At which strain along [0001] under uniaxial stress does the maximum zone-centre phonon frequency without LO shift of GaInCu2O4 (P-6m2) reach 669.19 cm⁻¹, within 2.00 cm⁻¹? PBE calculations in the unnamed code are used to find out. Runs are available only at -0.75, 0, +0.75 and +1.5 %.

We begin at 0 % and obtain 691.19 cm⁻¹. The result is above the target. To learn the direction, a run at +1.5 % follows, which gives 668.52 cm⁻¹. This meets the target of 669.19 cm⁻¹ within the allowed deviation. No further runs are needed. Interpolation gives about +1.456 % as the setting for exactly 669.19 cm⁻¹.